## Control of band gap in NaS (P-62m) by strain along [1-100] under uniaxial stress

In this example, runs with HSE06@PBE in GPAW 26.7.0 are made at different settings of strain along [1-100] under uniaxial stress until the band gap of NaS (P-62m) lies within 0.01 eV of 1.81 eV. The structures used here come from an earlier relaxation with PBE. The setting can take only the values -3, -2, -1 and 0 %, and each run uses one of these.

We begin at -1 %, which yields 1.83 eV. This is too high. One run does not show which direction to take, so a second run is made at -2 %, giving 1.80 eV.

Since this value is within the tolerance, no further run is needed. In total, the search took two runs. Interpolation between the calculated points puts exactly 1.81 eV near -1.67 %.